The question is which of 14 crystals of space group P4/nmm has an elastic constant C13 of 126.7 GPa, within 6.0 GPa. It is answered by calculating the elastic constant C13 of the candidates one by one, with PET-OMat-S in UPET 0.3.1.

Before the search is started, the known values of mean nearest-neighbour distance for the candidates are listed, taken from earlier calculations.

```
candidate	mean nearest-neighbour distance (Å)
TaNbN	2.2100
TaSN	2.2899
ThSb2	3.1895
CoNiPd4	2.6112
ZrTiSi	2.7182
Ti2NiCu	2.5463
YClO	2.5329
TaRuN	2.1488
CsLiCl2	2.7088
EuPd2Ge2	2.6814
CoRu	2.5249
ZrS	2.6238
LiAlGe	2.6292
NaMgAs	2.7987
```

From earlier results it is known that, for crystals of space group P4/nmm, the elastic constant C13 is mostly lower when the mean nearest-neighbour distance is larger. This rule, which is limited to crystals of space group P4/nmm, is followed here.

1. The first candidate is ThSb2, for which an elastic constant C13 of 50.6 GPa is obtained.
2. The result lies below the target. For this reason NaMgAs is taken next, as its mean nearest-neighbour distance is smaller (2.7987 Å). A value of 18.6 GPa is obtained.
3. The rule of thumb does not hold for NaMgAs: its result has moved away from the target. Other factors besides mean nearest-neighbour distance must play a part, and the search is continued. A smaller mean nearest-neighbour distance should bring the value up, so TaSN is chosen, with 2.2899 Å. Its result is 127.9 GPa.

This result lies within the tolerance, and the search among the crystals is stopped here after three runs.